The question here concerns Cd3Ni3Au2 (Pmmm): what biaxial strain in the (001) plane brings its density to 12.37 g/cm³, give or take 0.01 g/cm³? Calculations with PET-OMAD-S, carried out in UPET, provide the answer. The settings available for the runs are limited to -0.8, 0, +0.8 and +1.6 %.

At 0 %, the initial run gives a value of 12.44 g/cm³. The result up to this point is too high. It is known that stretching a crystal usually lowers its density, so the setting has to be shifted accordingly, and with +0.8 % the calculation gives 12.37 g/cm³. The result is close enough to the target value of 12.37 g/cm³ to fall within the tolerance, and the search is complete after two runs.